Finding the share of Mo replaced by W that gives ZrMo2N3 (Cmc2_1) a chosen formation energy

Our task concerns ZrMo2N3 (Cmc2_1). We look for the share of Mo replaced by W at which its formation energy is -0.9255 eV/atom, within 0.0070 eV/atom. The calculations use PBEsol and run in VASP. Only the following settings can be chosen for a run: 0, 25, 50, 75 and 100 %.

Our starting point is 100 %. There the calculation gives -0.8132 eV/atom. The first run sat at one end of the range of settings, and its result came out too high. That leaves settings on one side only. The next run, at 75 %, gives -0.8514 eV/atom. Draw a straight line through the last two runs. It reaches the target at about 27 %. The nearest available setting is 25 %, which gives -0.9224 eV/atom. This is within the tolerance. So the search stops here.